# Finding the right phonon-limited resistivity at 300 K among crystals of space group P-3m1

Which of 11 crystals of space group P-3m1 has a phonon-limited resistivity at 300 K of 12.26 μΩ cm, within 1.00 μΩ cm? We calculate the phonon-limited resistivity at 300 K with r2SCAN in the unnamed code, one candidate at a time. From earlier calculations, each candidate has a known Drude plasma energy. The table collects them.

```
candidate  Drude plasma energy (eV)
Hf2TiC3                         3.7
HfTi2C3                         3.8
Al3CoNi2                        5.7
NiAuSn2                         6.4
TaNbN2                          4.5
Ti3C2N                          5.1
Sc3Sb2S                         3.2
Al3NiRu2                        5.2
Al3NiCu2                        6.7
Zr2CN                           4.4
Al3Pt2                          5.5
```

We can lean on earlier results for crystals of space group P-3m1. In those, crystals with a higher Drude plasma energy mostly had a lower phonon-limited resistivity at 300 K. The choice follows this trend.

1. First up is TaNbN2, with a phonon-limited resistivity at 300 K of 21.72 μΩ cm.
2. This is too high, so we go to a crystal with a higher Drude plasma energy. That is Al3Pt2, with 5.5 eV. Its result is 6.02 μΩ cm.
3. The linear estimate from the last two results is a Drude plasma energy of about 5.1 eV. Ti3C2N, at 5.1 eV, is the nearest one left. Its result is 12.45 μΩ cm.

So the search ends here, after three runs. This is the crystal we wanted.